Our aim was to tune the strain along [11-20] under uniaxial stress until the minimum direct gap of Se (P3_121) came within 0.004 eV of 1.325 eV. All runs were done in VASP with r2SCAN+D3(BJ). The calculations could be done at 0, +1.5, +3 and +4.5 % only.

We started at 0 % and got 1.271 eV.

The value from the first run, at the extreme setting, was too low. With only one direction left to go, we moved on to +3 %. This run gave 1.324 eV. This is close enough to 1.325 eV, and we are done after two runs.